The task is to find, among 14 crystals that contain magnesium, a crystal with a volume per atom of 17.91 Å³ give or take 0.80 Å³. We work through the candidates one by one, using r2SCAN+D4 in the unnamed plane-wave code.

For every candidate, the mean atomic mass is known in advance and listed below.

```json
[
  {"candidate": "Mg3SeS2", "structure": "Cmcm", "mean atomic mass (u)": 36.0},
  {"candidate": "Mg2GaAgS4", "structure": "I-42m", "mean atomic mass (u)": 44.3},
  {"candidate": "Mg5ZnO6", "structure": "R3", "mean atomic mass (u)": 23.6},
  {"candidate": "MgO", "structure": "rock salt", "mean atomic mass (u)": 20.2},
  {"candidate": "MgCdI4", "structure": "C2/m", "mean atomic mass (u)": 107.4},
  {"candidate": "MgZnF4", "structure": "I4_1md", "mean atomic mass (u)": 27.6},
  {"candidate": "Mg2AlInO5", "structure": "P6_3/mmc", "mean atomic mass (u)": 30.0},
  {"candidate": "KMg2InS4", "structure": "I-42m", "mean atomic mass (u)": 41.3},
  {"candidate": "SrMg2O3", "structure": "Immm", "mean atomic mass (u)": 30.7},
  {"candidate": "MgSiO3", "structure": "Cmcm", "mean atomic mass (u)": 20.1},
  {"candidate": "MgZnCd2S4", "structure": "Pm", "mean atomic mass (u)": 55.3},
  {"candidate": "MgCdS2", "structure": "P3m1", "mean atomic mass (u)": 50.2},
  {"candidate": "MgS2", "structure": "R-3m", "mean atomic mass (u)": 29.5},
  {"candidate": "CaMg2Sb2", "structure": "P-3m1", "mean atomic mass (u)": 66.4}
]
```

Earlier results show that, for crystals that contain magnesium, the volume per atom is mostly larger where the mean atomic mass is higher. This is the rule we use to pick candidates. We begin with Mg2GaAgS4, which gives 21.85 Å³. That is too high, so next we take a crystal with a lower mean atomic mass: SrMg2O3, whose mean atomic mass is 30.7 u. It gives 12.12 Å³. From a straight line through the previous two results, the target should sit at a mean atomic mass near 38.8 u. The best match left is KMg2InS4, whose mean atomic mass is 41.3 u, and it gives 24.66 Å³. Joining the last two results with a straight line points to a mean atomic mass of about 35.6 u. Among the remaining crystals, Mg3SeS2 is closest with 36.0 u. It yields 18.43 Å³. This crystal matches the target of 17.91 Å³, so the search ends after four runs.